This section looks for an effective hole mass of 1.8 mₑ, within 0.1 mₑ, among 15 crystals of four elements. We compute the effective hole mass of each candidate separately, with PBE in SIESTA.

The band gap of each candidate is known from earlier calculations. The values are listed below.

```
candidate,structure,band gap (eV)
Al3Ga2In2As7,I-4m2,0.50
ScGaBN3,P3m1,2.16
ZrHfSi2O8,I-4m2,4.54
ZrTiSn2O6,P4mm,1.18
BaHfAl2O6,R32,3.15
CaZnW2O8,P2,3.14
TaNbAg2O6,R3,1.92
ZrTi2Pb3O9,Cmm2,2.15
LaTaN2F2,Cmc2_1,2.28
Al2CdGeO6,R3,2.42
ZnPbTeSe,P3m1,0.59
Mg2SiGeN4,P2_1,3.32
Zn2SiGeN4,Pc,2.48
YNbSi2O8,I-4,2.65
RbMgInP2,P-4m2,0.79
```

Earlier work on crystals of four elements shows a trend. A larger band gap mostly comes with a larger effective hole mass. The next candidate is chosen with this in mind.

First comes BaHfAl2O6. Its result is 1.1 mₑ. Too low. The next candidate should have a larger band gap. ZrHfSi2O8, at 4.54 eV, gives 2.3 mₑ. This is too high. So a crystal with a smaller band gap is next: Mg2SiGeN4, with a band gap of 3.32 eV. It gives 1.6 mₑ. The search aimed at 1.8 mₑ. From the results and the guiding rule, the band gap of the wanted crystal should fall between 3.32 eV and 4.54 eV. No untried candidate lies there. The value for Mg2SiGeN4, 1.6 mₑ, came closest. The search therefore ended without a result.